# Electron affinity of Mg4Te3Se (Cm) as a function of thickness of a film with (010) faces

Calculations with LDA in SIESTA 5.4.2 were run to find the thickness of a film with (010) faces that brings the electron affinity of Mg4Te3Se (Cm) to 3.375 eV, within 0.020 eV. With PBE, the crystal structures had been relaxed prior to the calculations reported here. For this search, the permitted settings are 4.5, 6.8, 9 and 11.3 Å and no others.

A first run at 9 Å results in 3.548 eV. The result exceeds the target. To find which way to move, a second run is made at 11.3 Å, with 3.580 eV. As the last step led away from the target, 6.8 Å is tried next, giving 3.364 eV. With this, the search is complete after three runs.